This section searches 8 crystals of space group P4/nmm that contain antimony for a band gap of 0.47 eV ± 0.04 eV. Calculations use LDA in GPAW, one candidate at a time. Before the property calculations, each structure was relaxed with PBEsol.

Known values of mean atomic mass for all candidates:

| candidate | mean atomic mass (u) |
|---|---|
| CsFeSb | 103.50 |
| CeAuSb2 | 145.15 |
| KMnSb | 71.93 |
| NaMgSb | 56.35 |
| NaZnSb | 70.04 |
| NaCaSb | 61.61 |
| RbMnSb | 87.39 |
| CsMnSb | 103.20 |

Earlier results for crystals of space group P4/nmm that contain antimony show that those with a higher mean atomic mass mostly have a smaller band gap. This guides the choice of candidates. The first candidate is NaCaSb. Its band gap is 0.91 eV. This is too high, so a crystal with a higher mean atomic mass is next: CsMnSb, with 103.20 u. It gives 0.48 eV. The result matches 0.47 eV, so this crystal is the one sought. The search ends after two runs.